Searching among crystals that contain antimony for a crystal with a prescribed density of states near the Fermi level

In this protocol the density of states near the Fermi level of 9 crystals that contain antimony is calculated one crystal after the other with MS2 in GPAW 26.7.0 until one of them reaches 0.14 states/eV per atom within 0.02 states/eV per atom. The geometries entering the calculations had been obtained earlier by relaxation with r2SCAN.

To guide the search, we use the mean atomic mass, which is known for each candidate and is shown below.

\begin{tabular}{lr}
\hline
candidate & mean atomic mass (u) \\
\hline
Ga2SbP (P4/mmm) & 73 \\
GaSb (rock salt) & 96 \\
SrZn2Sb2 (P-3m1) & 92 \\
In2SbP (P4/mmm) & 96 \\
Al3SbPN (Cm) & 41 \\
BaSbPO2 (P4/mmm) & 64 \\
Al2SbAs (P4/mmm) & 63 \\
BSbP2 (P3m1) & 49 \\
Ce2GaSb4As (I4mm) & 114 \\
\hline
\end{tabular}

Since earlier results for crystals that contain antimony show a higher density of states near the Fermi level mostly accompanying a higher mean atomic mass, this relation serves as a guide in the search. The first candidate is Al2SbAs, for which the density of states near the Fermi level comes out as 0.51 states/eV per atom. Because the last result is too high, we move to Al3SbPN, whose mean atomic mass of 41 u is lower. The calculation yields 0.14 states/eV per atom. The search thus ends with Al3SbPN, whose value of 0.14 states/eV per atom meets the target within the tolerance. It took two runs.